The question here is which of 15 crystals of two elements has a band gap of 4.9 eV, within 0.3 eV. The band gap was calculated with r2SCAN+rVV10 in the unnamed code, for one candidate at a time. For all candidates, the mean atomic mass is already known. The values are given in the following table.

<table>
<tr><th>candidate</th><th>structure</th><th>mean atomic mass (u)</th></tr>
<tr><td>SiO2</td><td>P4_32_12</td><td>20.03</td></tr>
<tr><td>LaN</td><td>P4/nmm</td><td>76.46</td></tr>
<tr><td>TeO2</td><td>P2_12_12_1</td><td>53.20</td></tr>
<tr><td>FeGe2</td><td>I4/mcm</td><td>67.03</td></tr>
<tr><td>CoSb</td><td>NiAs type</td><td>90.35</td></tr>
<tr><td>SnO</td><td>Cmce</td><td>67.35</td></tr>
<tr><td>NaF</td><td>P6_3/mmc</td><td>20.99</td></tr>
<tr><td>PbS</td><td>Pnma</td><td>119.63</td></tr>
<tr><td>TaC</td><td>rock salt</td><td>96.48</td></tr>
<tr><td>SrF2</td><td>fluorite</td><td>41.87</td></tr>
<tr><td>MgSe</td><td>P6_3mc</td><td>51.64</td></tr>
<tr><td>CsCl</td><td>rock salt</td><td>84.18</td></tr>
<tr><td>AlN</td><td>zinc blende</td><td>20.49</td></tr>
<tr><td>LaTe</td><td>rock salt</td><td>133.25</td></tr>
<tr><td>SnS2</td><td>CdI2 type</td><td>60.94</td></tr>
</table>

In earlier results for crystals of two elements, the mean atomic mass and the band gap mostly move in opposite directions, so that a higher mean atomic mass goes with a smaller band gap. We use this to pick candidates. A first calculation for SrF2 gives 7.5 eV. This is above the target, so we turned to CsCl, whose mean atomic mass of 84.18 u is higher. Its result is 5.4 eV. A straight line through the last two results puts the target at a mean atomic mass of about 94.25 u. Of the candidates left, TaC comes nearest (96.48 u), and it gives 0.0 eV. From the last two results, a straight line suggests a mean atomic mass of about 85.32 u. The nearest candidate still available is CoSb, with 90.35 u, and its result is 0.0 eV. After four runs, the search was stopped without a match. Read together with the selection rule, the computed values point to a mean atomic mass between 84.18 u and 90.35 u, but none of the remaining candidates lies in that range. Of all results, that of CsCl came closest, at 5.4 eV.